Searching crystals of space group R3m for a wanted effective electron mass

Out of 9 crystals of space group R3m, which one has an effective electron mass of 0.36 mₑ (within 0.01 mₑ)? To find out, we calculated the effective electron mass for the candidates one after the other, using optB86b-vdW in VASP 6.6.1.

We start from the band gaps of the candidates, which were calculated before:

| candidate | band gap (eV) |
|---|---|
| GeSnP2 | 0.37 |
| Ga2TeSe | 0.38 |
| Mg2Hg3SeS4 | 0.33 |
| GaBSbAs | 0.67 |
| ZnSnS2 | 0.92 |
| ZnSnSe2 | 0.56 |
| MoTeSe | 0.69 |
| Al2TeSe | 0.90 |
| MgScGaO4 | 3.23 |

To pick candidates, we used a trend from earlier results for crystals of space group R3m. There, a larger band gap mostly comes with a larger effective electron mass.

First we calculated MoTeSe: 0.58 mₑ.

Since this is too high, the next candidate should have a smaller band gap. We chose Mg2Hg3SeS4 (0.33 eV) and got 0.06 mₑ.

The linear estimate from the last two results is a band gap of about 0.54 eV. We chose ZnSnSe2, the nearest of those left at 0.56 eV, and got 0.35 mₑ.

ZnSnSe2 gives 0.35 mₑ, which meets the target. Altogether this took three runs.